## ZrSiC2 (R3m): finding the pressure that gives a chosen lattice parameter a

Which pressure puts the lattice parameter a of ZrSiC2 (R3m) at 3.2425 Å, within 0.0060 Å? Calculations with LDA in SIESTA settle it. Runs are only available at 0, 5, 10 and 20 GPa.

First run at 0 GPa, result 3.2736 Å.

Pressure usually shortens the lattice parameters. With the current value too high, that points to 5 GPa, and the run there gives 3.2393 Å.

That is close enough, so the search stops after two runs.